Among 8 crystals of space group I-42d, a crystal with an elastic constant C13 of 50 GPa, within 3 GPa, is sought. Candidates are calculated one after the other with PBEsol in Quantum ESPRESSO 7.5. The following table lists the mean nearest-neighbour distance of the candidates, taken from earlier calculations.

| candidate | mean nearest-neighbour distance (Å) |
|---|---|
| GaAlAs2 | 2.46 |
| B2TeC | 1.84 |
| In2AsP | 2.57 |
| Al2CS | 2.06 |
| KGaSe2 | 2.62 |
| GaCuS2 | 2.27 |
| AlAgTe2 | 2.66 |
| NaGaSe2 | 2.53 |

Earlier results for crystals of space group I-42d show that those with a larger mean nearest-neighbour distance mostly have a lower elastic constant C13. This trend is used to guide the choice of candidates.

1. A first calculation was made for AlAgTe2, giving 43 GPa.
2. To bring the result up, a candidate with a smaller mean nearest-neighbour distance is needed. The next calculation is for KGaSe2, with a mean nearest-neighbour distance of 2.62 Å, and gives 19 GPa.
3. The result for KGaSe2 moved away from the target, against the rule of thumb, so the mean nearest-neighbour distance is evidently not all that counts. The search was continued. To bring the result up, a candidate with a smaller mean nearest-neighbour distance is needed. The next calculation is for GaAlAs2, with a mean nearest-neighbour distance of 2.46 Å, and gives 52 GPa.

This is the crystal that was looked for, and no further candidates are examined. In total, three runs were required.